## Among crystals that contain gold, one crystal with the wanted Grüneisen parameter

Among 15 crystals that contain gold, a crystal is sought whose Grüneisen parameter is 2.789, within 0.050. Each candidate is calculated in turn with PBEsol, using VASP 6.6.1.

The formation energy of every candidate is known from previous calculations and is tabulated as follows.

```
candidate	structure	formation energy (eV/atom)
Au3Pd	Cu3Au type	-0.07
AuSn	NiAs type	-0.21
Al2Au	antifluorite	-0.46
YAu2Sn	Heusler	-0.73
Li2GaAu	F-43m	-0.52
Au3Rh	Cu3Au type	0.16
CuAuSn	I4/mmm	-0.13
InAg2Au	P-3m1	0.01
LaAuSb2	P4/nmm	-0.81
Zn2AgAu	Heusler	-0.16
Sc3Au2Pt	P-3m1	-0.95
TiAu	P4/nmm	-0.47
InAu2	I4/mmm	-0.16
ZnNiAu2	P4/mmm	-0.15
Zr3Au	Pm-3n	-0.39
```

Earlier results for crystals that contain gold show that those with a higher formation energy mostly have a larger Grüneisen parameter. This guides the choice of candidates. The calculation for YAu2Sn, the first candidate, gives a Grüneisen parameter of 2.369. Since the result is too low, TiAu is chosen next for its higher formation energy of -0.47 eV/atom. The result is 1.926. With TiAu, the value moved the wrong way, despite the guide. The formation energy does not account for everything, and further candidates are calculated. As the value is below the target, Au3Rh is tried next, having a higher formation energy (0.16 eV/atom). It yields 2.767. This matches the target of 2.789 within the tolerance, so the search is complete.